The Fermi velocity of ZrTaSiC (R3m) is to be brought to 4.167 ×10⁵ m/s, within 0.007 ×10⁵ m/s, by a suitable choice of pressure. The calculations use PBE in VASP 6.6.1. For this question the available settings are 0, 3, 6 and 9 GPa. No other values can be computed.

At 0 GPa, the first run yields 4.072 ×10⁵ m/s. A result below the target from the first run, made at an extreme setting, leaves only one side of the range to explore. The search therefore moves to 3 GPa, where the value is 4.127 ×10⁵ m/s.

Following a straight line through the last two runs, the target lies near 5.2 GPa. The next run uses 6 GPa, the nearest setting, and gives 4.167 ×10⁵ m/s. This is close enough to the target to fall within the tolerance, and the search finishes with three runs.

Below, the same runs are summarized in a single table, ordered as they were carried out.

| pressure (GPa) | mean Fermi velocity (×10⁵ m/s) |
|---|---|
| 0 | 4.072 |
| 3 | 4.127 |
| 6 | 4.167 |